# On the biaxial strain in the (0001) plane at which Ge (P6_3/mmc) attains a prescribed volume per atom

Calculations with tblite 0.8.0, using GFN1-xTB, are employed to determine the biaxial strain in the (0001) plane at which the volume per atom of Ge (P6_3/mmc) equals 23.72 Å³ to within 0.05 Å³. Calculations are, however, available only at -3, -2, -1 and 0 %, so the answer must be drawn from these settings alone.

Starting at 0 %, one obtains 24.35 Å³.

-1 % is the setting taken next. The reasoning is straightforward: the value is at present too high, and stretching a crystal usually gives it more volume. At -1 % the calculation gives 24.02 Å³.

Taking the last two results to lie on a straight line gives an estimate of about -1.9 %, and the run is made at the nearest available setting, -2 %. It gives 23.69 Å³.

This agrees with the target of 23.72 Å³ to within the tolerance, and the search ends after three runs.